## Finding the share of C replaced by Ge that gives C (diamond) a wanted volume per atom

Question: what share of C replaced by Ge gives C (diamond) a volume per atom of 20.64 Å³, within 0.90 Å³? Runs at several settings with GFN1-xTB in tblite answer it. The calculations are limited to 0, 12.5, 62.5, 87.5 and 100 %, and no other settings are possible.

Starting at 62.5 %, the value comes out as 15.31 Å³. The result lies below the target. To find the direction, a second point is calculated at 12.5 %. It gives 7.13 Å³. Drawing a straight line through the last two points puts the target near 95 %. We run at 100 %, the closest setting, and get 24.38 Å³. A linear estimate through the two latest runs points to about 81 %. Taking the nearest setting, 87.5 %, we obtain 21.26 Å³. Since this lies within the tolerance, the setting is accepted and the search ends.